## Search among point defects in crystals that contain indium for a set defect formation energy

Question: which of 10 point defects in crystals that contain indium has a defect formation energy of 0.4 eV, within 0.1 eV? The defect formation energy is calculated for one candidate at a time, with PBE in CP2K. Known maximum shift of a host atom values for the candidates, from earlier calculations:

| candidate | crystal structure | defect | max. shift of a host atom (Å) |
|---|---|---|---|
| ScAl2InN4 | P2/m | N vacancy (next to 3 Al, 1 In and 2 Sc), cell of 31 atoms | 0.322 |
| GaInTeSe | – | Se-on-Te antisite, sheet, cell of 36 atoms | 0.073 |
| Ga3InAsP3 | P3m1 | P-on-As antisite, cell of 32 atoms | 0.099 |
| In2AsP | P-4m2 | As vacancy, cell of 31 atoms | 0.427 |
| AlGaIn2N4 | Cm | In-on-Ga antisite (site 1 of 2), cell of 32 atoms | 0.161 |
| Al3InN4 | Cm | H interstitial, cell of 33 atoms | 0.840 |
| AlGaInSb3 | P3m1 | Sb vacancy (next to 3 Al and 1 Ga), cell of 23 atoms | 1.170 |
| InSb | zinc blende | In vacancy, cell of 31 atoms | 0.428 |
| Cs2InAgBr6 | Fm-3m | H interstitial, cell of 31 atoms | 0.669 |
| InBi2SbTe6 | – | Te vacancy (next to 2 Bi and 1 In), sheet, cell of 19 atoms | 0.544 |

Choice of candidate uses a trend from earlier results: among point defects in crystals that contain indium, those with a larger maximum shift of a host atom mostly have a higher defect formation energy.

The first calculation, for the In vacancy in InSb, gives 2.4 eV. Since the value is too high, a crystal with a smaller maximum shift of a host atom is chosen next. This is the Se-on-Te antisite in GaInTeSe, with 0.073 Å, and it gives -0.6 eV. Drawing a straight line through the two latest points gives a maximum shift of a host atom of roughly 0.191 Å. The In-on-Ga antisite in AlGaIn2N4, with 0.161 Å, is nearest and yields 0.9 eV. By a straight-line estimate the target lies at a maximum shift of a host atom of about 0.132 Å. Next is the P-on-As antisite in Ga3InAsP3 (0.099 Å), the closest left: -0.2 eV. Nothing found. The rule and the results so far put the wanted maximum shift of a host atom between 0.099 Å and 0.161 Å. No candidate left untried lies in that window. Nearest was the In-on-Ga antisite in AlGaIn2N4, at 0.9 eV.